Among 11 crystals that contain gallium, we seek one whose transverse speed of sound equals 3.13 km/s within 0.10 km/s. The transverse speed of sound is computed with MACE-MPA-0 in MACE 0.3.16, for a single candidate per run. The following table gives the known mean atomic mass of the candidates.

| candidate | mean atomic mass (u) |
|---|---|
| Ga3InP4 (P-43m) | 56 |
| Mn3GaC (Pm-3m) | 49 |
| Sc5GaN6 (P-3m1) | 32 |
| AlGaTlP3 (P3m1) | 66 |
| GaAlSb2 (P3m1) | 85 |
| Al2GaBN4 (Pmm2) | 24 |
| GaIn2N3 (Cm) | 57 |
| GaIn2AsP2 (I-4m2) | 73 |
| AlGaB2O6 (R-3) | 21 |
| GaTlAsP (Pmm2) | 95 |
| GaInCdS4 (P222) | 61 |

Among crystals that contain gallium, a higher mean atomic mass mostly goes with a lower transverse speed of sound, as earlier results show. We use this to choose which candidate to calculate.

For GaTlAsP, the first candidate, the transverse speed of sound is 1.84 km/s.

We are below the target and go to a lower mean atomic mass: the calculation for GaIn2AsP2, with a mean atomic mass of 73 u, yields 2.45 km/s.

From a linear estimate through the two most recent results, the target should lie at a mean atomic mass of about 48 u. The next candidate is Mn3GaC, with 49 u, and it gives 3.59 km/s.

Too high. The next candidate should have a higher mean atomic mass, so we take GaIn2N3, whose mean atomic mass is 57 u. Result: 3.08 km/s.

Hence this crystal is the one we set out to find, and the search ends.